For HfNiSi2Ge2 (F222), the pressure is to be found at which the mean nearest-neighbour distance equals 2.663 Å within 0.002 Å. To this end, a series of calculations is performed in UPET with PET-OMat-S. Runs were possible at 0, 1.5, 3 and 4.5 GPa only, and the discussion below is confined to these settings.

Beginning at 4.5 GPa, the first run returns 2.654 Å. At 1.5 GPa, the calculation gives 2.673 Å. This setting was selected because the preceding value was too low and because pressure usually brings the atoms closer together. Linear estimation from the two latest runs suggests a setting of about 3.1 GPa. The nearest available choice, 3 GPa, is calculated next and yields 2.663 Å. The deviation from the target is within the tolerance. The search is accordingly complete after three runs.